## Searching crystals that contain lead for a target maximum zone-centre phonon frequency without LO shift

Can one of 14 crystals that contain lead reach a maximum zone-centre phonon frequency without LO shift of 298.70 cm⁻¹? A match within 20.00 cm⁻¹ counts. We test candidates one after another with PBE, run in Quantum ESPRESSO. Here are the candidates with their mean atomic mass, which is already known.

| candidate | structure | mean atomic mass (u) |
|---|---|---|
| Ti2SnPbO6 | P4mm | 51.8 |
| MgPb | P4/mmm | 115.8 |
| Sr3PbF8 | Pm-3m | 51.8 |
| Au2Pb | cubic Laves | 200.4 |
| CaTi2PbO6 | Pmm2 | 43.9 |
| ZnPbS2 | P3m1 | 84.2 |
| SnPb | R-3m | 163.0 |
| SiPbO3 | cubic perovskite | 56.7 |
| MgMoPb2O6 | I4/m | 63.1 |
| BaPbPI | Pmm2 | 125.6 |
| WPb2 | P6_222 | 199.4 |
| Pb2TeS | R-3m | 143.5 |
| MgCdPb2O4 | Pm | 76.9 |
| Ba2TiPbO6 | Amm2 | 62.6 |

The choice follows a trend seen in earlier results for crystals that contain lead. In these crystals, the maximum zone-centre phonon frequency without LO shift mostly falls as the mean atomic mass rises. A higher mean atomic mass usually means a lower maximum zone-centre phonon frequency without LO shift.

The search begins with BaPbPI. The calculation gives 246.68 cm⁻¹. That falls short. Next is MgPb, whose mean atomic mass is lower at 115.8 u. The calculation yields 145.54 cm⁻¹. The rule of thumb fails for MgPb. Its result lies further off. Clearly the mean atomic mass is not the only factor, so the search goes on. To bring the value up, we need a lower mean atomic mass. ZnPbS2 has 84.2 u and gives 290.80 cm⁻¹. That is close enough to 298.70 cm⁻¹. The search among the crystals ends here.